Screening crystals of four elements by band gap

Among 14 crystals of four elements, the aim was a band gap of 4.83 eV to within 0.20 eV. Each candidate was calculated in turn with HSE06@PBE in GPAW 26.7.0. The structures had been relaxed beforehand with PBEsol.

The mean atomic mass was already known for each candidate and is listed below.

<table>
<tr><th>candidate</th><th>structure</th><th>mean atomic mass (u)</th></tr>
<tr><td>SiGeSnS6</td><td>P2</td><td>45.75</td></tr>
<tr><td>Zn2HgTe2Se</td><td>Imm2</td><td>110.92</td></tr>
<tr><td>NaTlSb2Se4</td><td>C2/m</td><td>98.35</td></tr>
<tr><td>Cs2AgBiCl6</td><td>Fm-3m</td><td>79.54</td></tr>
<tr><td>CsCSN</td><td>Pnma</td><td>47.75</td></tr>
<tr><td>Hf4Zn3SnO12</td><td>Im-3</td><td>61.04</td></tr>
<tr><td>LuYAl2O6</td><td>P4/mmm</td><td>41.38</td></tr>
<tr><td>NaLaHf2O6</td><td>Pmm2</td><td>61.49</td></tr>
<tr><td>Ba2NaClO6</td><td>Fm-3m</td><td>42.91</td></tr>
<tr><td>Na2IBrO6</td><td>Cm</td><td>34.88</td></tr>
<tr><td>KSn2BiO6</td><td>Amm2</td><td>58.15</td></tr>
<tr><td>Ba3P6N8O6</td><td>P-3</td><td>35.04</td></tr>
<tr><td>Sn4TeSe2S5</td><td>Cm</td><td>76.72</td></tr>
<tr><td>KH2Cl3O</td><td>Pc</td><td>23.35</td></tr>
</table>

Earlier results for crystals of four elements showed that those with a higher mean atomic mass mostly had a smaller band gap, and this guided the choice.

The band gap of SiGeSnS6, the first candidate, was 2.11 eV. The value fell short of the target, so we moved to a lower mean atomic mass and took Na2IBrO6 (34.88 u), which gave 5.12 eV. A straight line through the last two results put the target at a mean atomic mass of about 35.93 u. Of those left, Ba3P6N8O6 came nearest, at 35.04 u, and gave 6.01 eV. Against the rule, the result for Ba3P6N8O6 was further from the target. Factors other than the mean atomic mass played a part, and the search went on. To bring the value down, we picked Ba2NaClO6, with a higher mean atomic mass of 42.91 u, and obtained 2.83 eV. A linear estimate from the last two results gave a mean atomic mass of about 37.96 u. The closest remaining candidate was LuYAl2O6 (41.38 u), which gave 4.78 eV. This crystal was the one sought, which ended the search.